# Screening crystals that contain titanium by elastic constant C11

Which of 12 crystals that contain titanium has an elastic constant C11 of 162.00 GPa, within 10.00 GPa? I worked through them one at a time with PET-OMat-S calculations in UPET 0.3.1. For each candidate, the volume per atom is known from earlier calculations and is shown below.

```
candidate   structure  volume per atom (Å³)
MgTiCu2O4       P-6m2                  11.5
Sr2TiCrO6      P4/mmm                  12.0
Ti6AlBSb          P-6                  16.3
Ti3P2S3         P-62m                  17.0
TiO             Pm-3m                  11.3
TiAs        NiAs type                  17.8
Ti3AlCu2       P4/mmm                  15.0
ZrHfTi2Cr8       P3m1                  14.2
TiMo2          I4/mmm                  15.8
Ti2TaC2N        P-3m1                  10.4
TiCr2Ga5       I4/mmm                  15.2
Ti2NbMoC4         R3m                  10.6
```

Earlier results for crystals that contain titanium suggest that the elastic constant C11 is mostly lower when the volume per atom is larger. That guided my choice.

1. I began with Sr2TiCrO6. Its elastic constant C11 comes out at 262.66 GPa.
2. Since the value is too high, the next choice is ZrHfTi2Cr8, whose volume per atom is larger at 14.2 Å³. The result is 262.68 GPa.
3. That result for ZrHfTi2Cr8 goes against the trend, so the volume per atom alone doesn't decide it. I continued from this point. With the value too high, the next candidate is Ti6AlBSb, with a larger volume per atom (16.3 Å³). It yields 218.13 GPa.
4. With the value too high, the next candidate is Ti3P2S3, with a larger volume per atom (17.0 Å³). It yields 218.62 GPa.
5. That result for Ti3P2S3 goes against the trend, so the volume per atom alone doesn't decide it. I continued from this point. Since the value is too high, the next choice is TiAs, whose volume per atom is larger at 17.8 Å³. The result is 157.43 GPa.

This is the one, and the search ends here.